The task is to find, among 12 crystals with the rock-salt structure, a crystal with a density of 6.4 g/cm³ to within 0.2 g/cm³. Each candidate is calculated in turn with PBEsol in VASP. The mean atomic mass is already known for every candidate and is listed in the table below.

\begin{tabular}{lr}
\hline
candidate & mean atomic mass (u) \\
\hline
GaAs & 72 \\
HgTe & 164 \\
BP & 21 \\
CuI & 95 \\
TaC & 96 \\
TaAs & 128 \\
BBi & 110 \\
MoSe & 87 \\
BeTe & 68 \\
FeO & 36 \\
YSe & 84 \\
BaO & 77 \\
\hline
\end{tabular}

Among crystals with the rock-salt structure, a higher mean atomic mass has mostly gone with a higher density in earlier results, which helped direct the search. For the first candidate, BBi, the calculation gives 10.4 g/cm³. Since the result lies above the target, we turn to a crystal with a lower mean atomic mass, namely BeTe (68 u), which yields 6.1 g/cm³. From the last two results, a linear estimate suggests a mean atomic mass of about 71 u. Among the remaining crystals, GaAs (72 u) lies nearest and gives 6.4 g/cm³. This crystal therefore meets the target of 6.4 g/cm³, which completes the search after three runs.